Task: among 11 crystals of space group Pnma, find one with a formation energy of -2.30 eV/atom, within 0.09 eV/atom. Each candidate is calculated in turn with PBE+U in VASP.

The table below gives the volume per atom for each candidate. The values come from earlier calculations.

| candidate | volume per atom (Å³) |
|---|---|
| GdCoSb | 20.74 |
| NdEuZn2Rh2 | 20.58 |
| NaCoSiO4 | 11.27 |
| NdMnO3 | 12.45 |
| MnCoAgO4 | 12.01 |
| Eu2ReB2 | 21.66 |
| EuZnS2 | 22.85 |
| EuSc2PtSi3 | 19.01 |
| Mn2SO4 | 14.47 |
| NdFeO3 | 12.20 |
| LiNiNO4 | 11.83 |

Among crystals of space group Pnma, earlier results link volume per atom and formation energy. A larger volume per atom mostly means a higher formation energy. We pick candidates on that basis.

1. First candidate: MnCoAgO4. Result: -1.10 eV/atom.
2. Above the target. The next candidate, NaCoSiO4, has a smaller volume per atom of 11.27 Å³. It gives -2.24 eV/atom.

This crystal matches the target. The search ends.